For InAlN2 (P3m1), the strain along [0001] under uniaxial stress is sought that gives a band gap of 0.990 eV, with a tolerance of 0.006 eV. All runs use MS2 in GPAW. No relaxation was performed at this stage. The structures had already been relaxed with PBEsol. The protocol allows calculations at 0, +0.5, +1 and +1.5 % and at no intermediate or further settings.

First setting: +1.5 %. Result: 0.904 eV.

Since the result at the extreme setting was already too low, the search continues on the one remaining side with +0.5 %, which gives 0.989 eV.

With this result inside the tolerance, the search is concluded.